**Search over biaxial strain in the (001) plane for a given band gap of Na2S (antifluorite)**

The question addressed here is at which biaxial strain in the (001) plane the band gap of Na2S (antifluorite) comes to 3.33 eV, allowing a deviation of 0.01 eV. Calculations with HSE06@PBE, run in GPAW, are used to answer it. The geometries come from an earlier relaxation with PBE and were kept as they were for the present calculations. Because runs are possible only at -1.6, -0.8, 0, +0.8 and +1.6 %, any setting outside this list lies beyond what the data set can address.

Starting at +1.6 %, the value obtained is 3.28 eV.
The search began at one end of the settings, where the result turned out too low. Only one direction was left open after that, and the following run, at +0.8 %, gave 3.33 eV.
With this the search was complete, since the result is within the tolerance.